**Searching among films that contain gallium for a given ionisation energy**

One at a time, candidates from 8 films that contain gallium are calculated with LDA in the unnamed plane-wave code, until one shows an ionisation energy of 4.707 eV within 0.030 eV. The table below lists the band gap of every candidate, taken from earlier calculations.

```
candidate         crystal structure                    film  band gap (eV)
GaSb(110)                         –  9 Å, Sb at the surface            0.5
GaInSbAs(11-20)                 R3m                   8.5 Å            0.7
GaAlP2(11-20)                  P3m1                   9.6 Å            1.6
Ga2In3As2P3(010)               Imm2                   4.0 Å            1.2
GaCuO2(10-10)              P6_3/mmc                   7.6 Å            0.8
Al2GaP3(11-20)                 P3m1                   7.7 Å            1.2
Ga2SbAs(11-20)                    –  8 Å, As at the surface            1.1
Ga2AsP(11-20)                   R3m                   9.7 Å            0.7
```

For films that contain gallium, earlier results suggest that the ionisation energy is mostly higher where the band gap is larger. The choice of candidates follows this trend.

The search starts with GaAlP2(11-20), whose ionisation energy comes out as 5.773 eV. Too high, so GaSb(110) is tried next, with a smaller band gap of 0.5 eV. Its result is 4.695 eV. GaSb(110) meets the target with 4.695 eV. The search took two runs.